**Which strain along [001] under uniaxial stress gives LaYAl2O6 (I-42m) the minimum direct gap we want?**

Calculations with PBEsol, run in the unnamed plane-wave code, are used here to find the strain along [001] under uniaxial stress that brings the minimum direct gap of LaYAl2O6 (I-42m) to 3.73 eV within 0.02 eV. The calculations can only be run at a fixed set of settings: -4.5, -3, -1.5 and 0 %.

Starting at 0 %, the calculation gives 3.62 eV.

With the first run at a limit of the range and its value too low, the remaining candidates all lie on one side. Trying −1.5 % next gives 3.73 eV.

That is within the tolerance, so the search ends after two runs.